The task is to find a biaxial strain in the (001) plane for Mg5ZnO6 (C2/m). At that biaxial strain in the (001) plane, the minimum direct gap should be 3.80 eV, within 0.01 eV. Calculations with WC in FLEUR MaX-R8.1 answer this. These calculations used fixed structures. They had been relaxed earlier with PBE. The settings at which a calculation may be performed are restricted to -3, -2, -1 and 0 %.

At -1 %, the first run yields 3.71 eV.

The value is too low. With one run, the direction is open. A second run at -2 % yields 3.80 eV.

This result is within the tolerance. In total the search used two runs.